## Which biaxial strain in the (010) plane gives TaAlO4 (Pbcn) the density we want?

For TaAlO4 (Pbcn), which biaxial strain in the (010) plane gives a density of 7.553 g/cm³, within 0.009 g/cm³? I find out by running PET-MAD-S 1.6 calculations in UPET. Keep in mind that the calculations cover just -1, -0.5, 0, +0.5 and +1 %. Values in between were not computed.

I start at +1 % and get 7.420 g/cm³. The value so far is too low. Since stretching a crystal usually lowers its density, I know which side to search on, and I try 0 % next. It gives 7.511 g/cm³. The linear estimate from the last two runs is about -0.46 %. I use -0.5 %, the nearest available setting, which gives 7.557 g/cm³. This is within the tolerance of the target, so I stop here after three runs.

The table below lists all the runs I have just described, in the order in which I made them.

```
strain (%)	density (g/cm³)
1	7.420
0	7.511
-0.5	7.557
```